For ZrHf3O8 (I-42m), the strain along [001] under uniaxial stress is varied until the minimum direct gap reaches 4.34 eV within 0.01 eV, with each run calculated by PBEsol in ABINIT 10.8.3. The choice is limited to -2, -1, 0, +1 and +2 %, because runs were possible only at these settings.

At 0 %, the first calculation gives 4.40 eV. This is too high, and one run does not show which way to go, so a second run is made at -1 %. It gives 4.34 eV. This is within the tolerance, so the search ended after two runs.